The question is at which biaxial strain in the (001) plane the volume per atom of Li2TaNbO6 (C2) reaches 10.91 Å³, within 0.03 Å³. We answer it with LDA calculations in the unnamed plane-wave code. The set of possible runs is limited to -2.25, -1.5, -0.75 and 0 %.

At -0.75 %, the first calculation comes out at 11.21 Å³.
The value so far is too high. We know that stretching a crystal usually gives it more volume, so the next setting should lie on the side that corrects this. That points to -2.25 %, which gives 10.89 Å³.
So the result falls within the tolerance, and the search is finished after two runs.